We want to find the biaxial strain in the (10-10) plane at which Mg2SiO4 (P-3m1) has a band gap of 4.15 eV, give or take 0.03 eV. The runs use LDA in CP2K. Structural relaxation was done beforehand with PBEsol. The choice is limited to -3, -1.5, 0, +1.5 and +3 %. Runs at other settings are not possible.

The search begins at −1.5 %, with a result of 4.67 eV. This is too high, and one run does not tell us which way to go, so a second run is made at 0 %. It gives 4.52 eV.

A straight line through the last two runs reaches the target at about +3.7 %. The nearest available setting is +3 %, which gives 4.16 eV. The result lies within the tolerance, which completes the search after three runs.